Here is the search for a minimum direct gap of 0.646 eV, within 0.080 eV, among 13 crystals of space group P3m1. The minimum direct gap was calculated for one candidate at a time, with SCAN in VASP. The structures had already been relaxed with PBEsol before any of these calculations.

The mean atomic mass of each candidate, which was already available, is shown in the table that follows.

| candidate | mean atomic mass (u) |
|---|---|
| MgZn2Te3 | 89.6 |
| Si5SnC6 | 27.6 |
| Ga5InN6 | 45.6 |
| Ga5InAs6 | 76.1 |
| Mg2ZnCdO4 | 36.3 |
| CaMg2BiAs | 74.5 |
| Y3Al2InN6 | 43.3 |
| BaTiCO | 53.3 |
| SrGeCO | 47.1 |
| Al2SbP | 51.7 |
| ScAlN2 | 25.0 |
| MgZnGe2O4 | 37.4 |
| GaIn2P3 | 65.4 |

Among crystals of space group P3m1, a higher mean atomic mass usually goes with a smaller minimum direct gap, at least in earlier results. That steered which candidates I picked. For MgZnGe2O4, the first candidate, the minimum direct gap came out as 0.993 eV. Too high, so I moved to a crystal with a higher mean atomic mass, namely Ga5InN6 (45.6 u), which gave 1.094 eV. So Ga5InN6 broke the rule of thumb by moving away from the target, and the mean atomic mass isn't all that matters. The search carries on from here. Since the result is above the target, I picked Al2SbP, whose mean atomic mass is higher, at 51.7 u. It came out at 0.634 eV. So this is the crystal in question, and the search ended after three runs.